# Tuning the density of PtSe2 (CdI2 type) by biaxial strain in the (0001) plane

The aim was to find the biaxial strain in the (0001) plane at which PtSe2 (CdI2 type) has a density of 9.75 g/cm³, to within 0.01 g/cm³, using PBE+D3(BJ) calculations in VASP 6.6.1. The available runs are restricted to -2, -1, 0, +1 and +2 %, and intermediate settings were not computed.

The search began at +1 %, where the value is 9.81 g/cm³.

It is known that stretching a crystal usually lowers its density. As the value so far is too high, the search turned to +2 %, where the result was 9.75 g/cm³. This is within the tolerance, which ends the search after two runs.